### Search over biaxial strain in the (001) plane for a target mean nearest-neighbour distance in Al3GaSbAs2P (Amm2)

The question for this part of the work was at what biaxial strain in the (001) plane the mean nearest-neighbour distance of Al3GaSbAs2P (Amm2) comes to 2.494 Å, within 0.002 Å. We answered it with PBE calculations in ABINIT 10.8.3. Our runs are restricted to 0, +1.2, +2.4 and +3.6 %, which means any answer must come from among these points.

We began at +2.4 % and obtained 2.485 Å. The value obtained so far was too low, and since stretching a crystal usually moves its atoms apart, the search moved to +3.6 %, which gave 2.495 Å.

This lies within the tolerance, so the search ended here after two runs. An interpolation between the runs puts the setting for exactly 2.494 Å at roughly +3.48 %.